**Solution: choosing the biaxial strain in the (111) plane that gives SrCoO3 (cubic perovskite) its wanted strain normal to the plane**

Sought is the biaxial strain in the (111) plane that brings the strain normal to the plane of SrCoO3 (cubic perovskite) to -0.711 %, to within 0.100 %, as calculated with PBEsol in GPAW. At settings other than -2, -1, +1 and +2 %, no runs are possible.

To begin, -1 % is tried, giving 0.692 %. Known from physics: a crystal that is stretched in a plane usually gets thinner across it. With the current value too high, the search moves to +1 % and obtains -0.658 %. That result is close enough to the target of -0.711 %, and the search stops after two runs.